Calculations with r2SCAN in the unnamed plane-wave code are used to find the biaxial strain in the (010) plane at which Al6GaP7 (Cm) has a band gap of 1.38 eV, to within 0.03 eV. No settings other than -3, -2, -1 and 0 % were considered in the runs.

A first run at 0 % gives 1.92 eV. The first run was made at the extreme setting and gave a value that is too high, so only settings on one side remain. The next run, at −1 %, gives 1.79 eV. The setting is moved on in the same direction to −2 %, as the last step was too short. The result is 1.61 eV. A straight line through the last two runs reaches the target at about −3.3 %. The nearest available setting, −3 %, gives 1.39 eV. This result lies within the tolerance, so no further runs are made.